The search here runs through 12 crystals that contain oxygen, looking for a band gap of 4.73 eV within 0.20 eV. Each candidate is calculated in turn with HSE06+D3(BJ), using the unnamed code. The atoms sit where a prior relaxation with PBEsol placed them.

Known values of mean atomic mass for all candidates are collected below.

| candidate | structure | mean atomic mass (u) |
|---|---|---|
| GdAl2GaO6 | Cm | 37.69 |
| GeO2 | P6_422 | 34.88 |
| La2TaSbO8 | Cm | 59.04 |
| Sr2MgB2O6 | C2/m | 28.83 |
| SrTaNO2 | I4/mcm | 62.91 |
| TeO3 | R-3c | 43.90 |
| BaCaSn2O6 | I-42m | 51.08 |
| ZrHfGe2O8 | I-4 | 45.25 |
| V2ZnO6 | C2 | 29.25 |
| SiGeO4 | C222_1 | 27.45 |
| Si2GeO6 | C222 | 24.98 |
| Sr2HfSnO6 | Fm-3m | 56.84 |

Earlier results for crystals that contain oxygen show that those with a higher mean atomic mass mostly have a smaller band gap, which helps guide the choice.

Starting with TeO3, the calculation gives 2.77 eV. Below the target, then. Next in line is Si2GeO6, chosen for its lower mean atomic mass of 24.98 u, and it gives 6.54 eV. Going by a straight line through the last two results, the target should sit at a mean atomic mass of about 34.06 u. Next comes GeO2 (34.88 u), giving 5.16 eV. A linear estimate aims at a mean atomic mass of about 37.96 u, and GdAl2GaO6, at 37.69 u, is the nearest candidate remaining. It gives 4.72 eV. This is the crystal the search was looking for, found after four runs.